Calculations with PBE in CP2K 2026.2 are carried out at several values of the biaxial strain in the (110) plane until the minimum direct gap of ZnIn4CdO8 (F-43m) lies within 0.009 eV of 1.068 eV. Before these calculations, the structures were relaxed with PBEsol. Runs can be performed only at -1, 0, +1 and +2 %.

A first run at 0 % gives 1.210 eV. With the value too high and only one run available, the direction is unknown, and a second run at +2 % returns 1.062 eV. That result lies within the tolerance, and the search is complete. An interpolation between the runs places the exact value of 1.068 eV at about +1.92 %.